Search over the biaxial strain in the (001) plane for Sr2InSbN4 (C2/m), target strain normal to the plane -0.6 %, tolerance 0.1 %. Method PET-OMat-S, program UPET 0.3.1. The calculations can be done at -1.5, -0.75, +0.75 and +1.5 % and at no other settings.

The first calculation, at -0.75 %, yields 0.6 %. With the value too high, +0.75 % is taken next, since a crystal that is stretched in a plane usually gets thinner across it. Obtained: -0.6 %. That meets the target -0.6 % within tolerance. Search stopped after two runs.